Using r2SCAN in VASP, runs at several settings of biaxial strain in the (001) plane are made until the Fermi velocity of TiAs (rock salt) lies within 0.020 ×10⁵ m/s of 4.807 ×10⁵ m/s. Runs can be done only at -4.5, -3, -1.5 and 0 %.

Run one is made at 0 % and gives 4.513 ×10⁵ m/s.

Result of the first run: too low, at an extreme setting. That leaves the settings on one side only. Next: −3 %, which gives 4.798 ×10⁵ m/s.

The search therefore ends here, after two runs, with a result close enough to 4.807 ×10⁵ m/s.